Target: a density of 5.38 g/cm³ for In4SbP3 (P-43m), tolerance 0.03 g/cm³. Variable: share of P replaced by As. Calculations: r2SCAN in VASP. The accessible settings are limited to 0, 33.3, 66.7 and 100 %.

A first calculation at 0 % returns 5.01 g/cm³. Result of the first run, made at an extreme setting: too low. This leaves settings on one side only. 66.7 % is run next and gives 5.38 g/cm³. The result meets the target of 5.38 g/cm³ within tolerance. The search ends after two runs.